Among 9 crystals of two elements, the task is to find one with a minimum direct gap of 4.677 eV, within 0.090 eV. Candidates were run with PBE in FLEUR MaX-R8.1, one by one. Structures were relaxed with r2SCAN+D3(BJ) first, and the properties were then calculated on those fixed structures with a different method.

The mean atomic mass of every candidate is already known and is listed below.

```
candidate	structure	mean atomic mass (u)
YCl3	C2/m	48.8
HfCl4	P2/c	64.1
SrO	P4/nmm	51.8
WS2	R3m	82.7
ZrCl4	P2/c	46.6
In2S3	R-3m	65.2
PbO	P4/nmm	111.6
HfS2	CdI2 type	80.9
BaO	P4/nmm	76.7
```

The choice is guided by earlier results for crystals of two elements. In these, crystals with a higher mean atomic mass mostly have a smaller minimum direct gap.

1. A first calculation for PbO yields a minimum direct gap of 2.268 eV.
2. The value falls short, which points to a crystal with a lower mean atomic mass. Next is In2S3 (65.2 u), giving 1.070 eV.
3. Here In2S3 moved the result away from the target, against expectation from the rule of thumb. The mean atomic mass alone does not settle it, and we go on. Since the value is too low, the next candidate should have a lower mean atomic mass. That is YCl3, at 48.8 u, and it yields 4.624 eV.

So this is the crystal we were after, and no further candidates need checking.